**Finding the biaxial strain in its plane that gives GeS (single layer) a chosen minimum direct gap**

This page records a search for the biaxial strain in its plane at which the minimum direct gap of GeS (single layer) comes to 1.92 eV, with a tolerance of 0.02 eV. All runs use revPBE in VASP 6.6.1. The set of possible runs is fixed: -2.4, -1.2, 0, +1.2 and +2.4 %.

The first run, at 0 %, gives 1.99 eV.

This is above the target. With only one point, the direction is not yet clear, so we try +1.2 % next, which gives 2.07 eV.

From a straight line through the last two runs, the target should lie near -1.1 %. A run at -1.2 %, the nearest setting on offer, gives 1.91 eV.

The result lies within the tolerance, which ends the search after three runs.